## Identifying a crystal with the target elastic constant C11 among crystals that contain barium

To find an elastic constant C11 of 388.3 GPa within 7.0 GPa among 9 crystals that contain barium, candidates are calculated one at a time with PET-OMAD-S in UPET. Earlier calculations give the following values of volume per atom for the candidates.

| candidate | structure | volume per atom (Å³) |
|---|---|---|
| BaSrGa10 | P6/mmm | 21.3 |
| BaSrSi4 | I-4m2 | 23.4 |
| Ba2CaMoO6 | I4/m | 14.5 |
| BaTiO3 | R3m | 12.8 |
| BaCuSF | P4/nmm | 18.4 |
| BaW2O6 | P-31m | 15.2 |
| BaB6 | Pm-3m | 10.9 |
| BaPdTe | I4_1md | 28.7 |
| BaSiGe | R3m | 27.5 |

Since earlier results for crystals that contain barium show that a larger volume per atom mostly goes with a lower elastic constant C11, the choice follows this trend. The first candidate, BaPdTe, gives 82.9 GPa. This is too low, so a crystal with a smaller volume per atom follows: BaB6 (10.9 Å³), which gives 387.1 GPa. This result is within tolerance of the target, so this is the crystal sought.